**Finding the strain along [11-20] under uniaxial stress that gives VB2 (P6/mmm) the wanted volume per atom**

This entry searches for the strain along [11-20] under uniaxial stress at which the volume per atom of VB2 (P6/mmm) is 7.69 Å³, allowing 0.01 Å³. AM05 calculations in VASP 6.6.1 supply the values. Runs are possible only at the following settings: -0.75, 0, +0.75 and +1.5 %.

First run: at +1.5 %, the value is 7.73 Å³.
So far the result is too high. It is known that stretching a crystal usually gives it more volume. That points to +0.75 % as the next setting, and it gives 7.69 Å³.
This meets the target of 7.69 Å³ within the tolerance, which ends the search.